This section asks what pressure brings the lattice parameter c of ZrTi6N7 (R-3m) to 51.601 Å. A tolerance of 0.050 Å applies, and the calculations use PBE in VASP. Calculations are available only at 0, 5, 10 and 20 GPa.

The search begins at 0 GPa, which yields 52.182 Å.

So far the value is too high. The relevant fact is that pressure usually shortens the lattice parameters. Accordingly, 10 GPa is tried next. Its result is 51.602 Å.

This result is within the tolerance. No further run is needed.